The aim is to find the biaxial strain in the (0001) plane at which Cd2SeS (P3m1) has a mean nearest-neighbour distance of 2.5385 Å (within 0.0030 Å), using Stillinger-Weber calculations carried out with LAMMPS 22 Jul 2025. At -4.5, -3, -1.5 and 0 %, and at no other setting, runs could be performed.

The first run, at 0 %, gives 2.5503 Å. So far the result is too high, and stretching a crystal usually moves its atoms apart. The search therefore moves to −3 %, where the value is 2.5205 Å. The linear estimate based on the last two runs is about −1.2 %. Running at the nearest available setting, −1.5 %, yields 2.5380 Å. Since this is within the tolerance, no further runs are needed, and the search is complete after three runs.